**Screening of crystals of space group P3_221 for a target band gap**

We sought, among 8 crystals of space group P3_221, a crystal with a band gap of 7.0 eV, within 0.2 eV. The band gap was calculated for one candidate at a time with r2SCAN in VASP.

Each candidate's volume per atom is already known from earlier calculations, and the values are tabulated as follows.

| candidate | volume per atom (Å³) |
|---|---|
| HgSe | 27.8 |
| TiO2 | 19.8 |
| SiSe2 | 25.7 |
| HgTe | 32.8 |
| SiO2 | 12.7 |
| CO2 | 7.2 |
| HfO2 | 24.3 |
| HgS | 25.4 |

Earlier results for crystals of space group P3_221 show that those with a larger volume per atom mostly have a smaller band gap, and this trend was used to guide the choice of candidates.

Starting with HgS, the calculated band gap is 1.9 eV.

As the result falls short of the target, we turned to CO2, whose volume per atom is smaller (7.2 Å³). The calculated value is 6.9 eV.

This crystal is therefore the one sought, and the search ends here.